The mean nearest-neighbour distance of Ga2TeSe (single layer) as a function of share of Te replaced by S

I sought the share of Te replaced by S at which the mean nearest-neighbour distance of Ga2TeSe (single layer) comes to 2.4643 Å with a tolerance of 0.0050 Å, running PBE calculations in GPAW at several settings. Calculations are available only at the following settings: 0, 33.3, 66.7 and 100 %.

At 100 %, the starting point, the result is 2.4371 Å. I began at one end of the range of settings, and the result there was too low. All remaining candidates lie on the opposite side, so the second run uses 33.3 %. It gives 2.4861 Å. On a linear estimate from the last two runs, the target lies at about 63 %. The next run was therefore at 66.7 %, which is as close as the settings allow, and it gives 2.4624 Å. The result falls within the tolerance, and three runs were enough to reach it.

Every run mentioned above is listed in the next table, in the sequence in which I carried them out.

| share replaced (%) | mean nearest-neighbour distance (Å) |
|---|---|
| 100 | 2.4371 |
| 33.3 | 2.4861 |
| 66.7 | 2.4624 |